## The band gap of MgZn3O4 (Cmc2_1) as we varied the share of Zn replaced by Cd

We used GPAW 26.7.0 with HSE06@PBE to work out which share of Zn replaced by Cd gave MgZn3O4 (Cmc2_1) a band gap of 2.8 eV, allowing 0.1 eV either way. The geometries came from an earlier relaxation with r2SCAN. Only the settings 0, 16.7, 66.7, 83.3 and 100 % are admissible for the calculations.

At 66.7 %, the starting point, the calculation gave 2.1 eV.

That was too low, and from one run we could not tell which way to move, so we ran a second one at 16.7 %. It gave 2.8 eV.

So we had hit the target within the tolerance and stopped.